**Finding the biaxial strain in the (001) plane that gives AlSb (zinc blende) a chosen density**

The question here is at which biaxial strain in the (001) plane the density of AlSb (zinc blende) reaches 4.04 g/cm³, within 0.01 g/cm³. We answer it with PBE calculations in SIESTA. The list of possible settings is short: -4.5, -3, -1.5 and 0 %. Nothing outside that list can be run.

A first run at -3 % gives 4.18 g/cm³.

The result is too high. It helps to recall that stretching a crystal usually lowers its density. Following that, we try 0 %, which gives 4.04 g/cm³.

Close enough, so no further runs are needed.